## Finding the thickness of a film with (11-20) faces at which Zn2Cd2Te3Se (R3m) reaches a target minimum direct gap

To determine at which thickness of a film with (11-20) faces the minimum direct gap of Zn2Cd2Te3Se (R3m) comes to 2.03 eV (within 0.04 eV), we performed a series of PBE calculations with VASP. Runs can be carried out only at 4.4, 6.7, 8.9 and 11.1 Å, with no intermediate settings.

A first calculation at 11.1 Å gives a value of 1.26 eV. With the first run placed at one end of the range of settings and its result too low, all remaining candidates lie on a single side. Among them, 6.7 Å comes next, and it gives 1.50 eV.

The last step went in the right direction but not far enough, so we continued further to 4.4 Å, which gives 2.02 eV. The value is within the tolerance, which ends the search.